# Finding the pressure that gives SiO2 (rutile) a chosen minimum direct gap

At what pressure does the minimum direct gap of SiO2 (rutile) reach 8.50 eV, to within 0.04 eV? We answer this with calculations using G0W0@PBE in VASP 6.6.1. Before these calculations, the structures were relaxed with a different method, PBE. We can carry out runs at 0, 3, 6, 9 and 12 GPa and at no other settings.

The search opens with a run at 0 GPa, which gives 7.77 eV.

An extreme setting was used first, and it produced a value below what we want. The search can only go one way from there. The next run, with 3 GPa, gives 7.96 eV.

A linear estimate from the last two runs puts the target near 11.5 GPa. The nearest setting we can use is 12 GPa, and it gives 8.51 eV.

This result lies within the tolerance, which completes the search.